The question is at which pressure the band gap of Lu2YScO6 (R32) reaches 5.174 eV. A tolerance of 0.006 eV is allowed. Calculations with HSE06 in VASP answer it. All structures had been relaxed with PBEsol before this step. Only the following settings can be computed: 0, 3, 6 and 12 GPa.

A run at 0 GPa comes first. It returns 5.102 eV. An extreme setting was tried first. The value there is too low. Only one direction is left open. Setting 6 GPa is run next. It yields 5.176 eV. This is close enough. The search is complete after two runs.